# Finding the thickness of a film with (001) faces that gives NbIrSi (Pnma) the wanted mean nearest-neighbour distance

Using UPET with PET-OMat-S, I looked for the thickness of a film with (001) faces at which the mean nearest-neighbour distance of NbIrSi (Pnma) came to 2.487 Å, allowing a deviation of 0.001 Å. The set of settings open to calculation was 3.6, 7.3, 10.9 and 14.5 Å, and nothing else.

I started at 14.5 Å, which gave 2.498 Å.

The result from the first run, made at an end setting, was too high. Because no setting existed past that end, the search could only continue in one direction, and 7.3 Å gave 2.487 Å. With that run inside the tolerance, the search was complete after two runs.